Which of these 8 crystals that contain nitrogen has a band gap of 1.07 eV, within 0.05 eV? We'll check them one by one, using r2SCAN-L in VASP 6.6.1. One thing to know: the crystal structures came from an earlier relaxation with r2SCAN+D3(BJ).

We don't have to calculate the mean atomic mass. It's already known for every candidate:

| candidate | mean atomic mass (u) |
|---|---|
| H4CSN2 (Pnma) | 9.51 |
| C4S3N5 (P-1) | 17.85 |
| CuH12C4Br2N20 (P4nc) | 14.45 |
| H7C14N2Cl (P-1) | 9.94 |
| H7C14N2F (P-1) | 9.26 |
| CuH12C4N20Cl2 (P4nc) | 12.17 |
| Te2H3C4NO (P-1) | 30.57 |
| CuH12C4N20F2 (P4nc) | 11.33 |

We look at earlier results for crystals that contain nitrogen. Those with a higher mean atomic mass mostly show a smaller band gap. So we choose with that in mind.

For C4S3N5, the band gap is 0.00 eV. That's our starting point. The value is too low, so we move to a lower mean atomic mass. We take CuH12C4N20F2 (11.33 u) and get 1.25 eV. From the last two points, a straight line gives a mean atomic mass of roughly 12.27 u. CuH12C4N20Cl2 is closest among the rest, at 12.17 u. We get 1.08 eV. That is within the tolerance of the target. So we have found it, after three runs.